In this protocol the shear strain between [110] and [001] is varied until the mean nearest-neighbour distance of Zn5TeSe4 (I-4m2), calculated with PET-OMAD-S in UPET, matches 2.459 Å within 0.001 Å. Runs are available at 0, +1.5, +3 and +4.5 % and at no other setting.

The search opens with a run at 0 %, which gives 2.466 Å. The extreme setting used in the first run produced a value that was too high, which leaves only one side of the range open. The run with +3 % follows and gives 2.459 Å. This lies within the tolerance around the target of 2.459 Å, so the search ends here after two runs.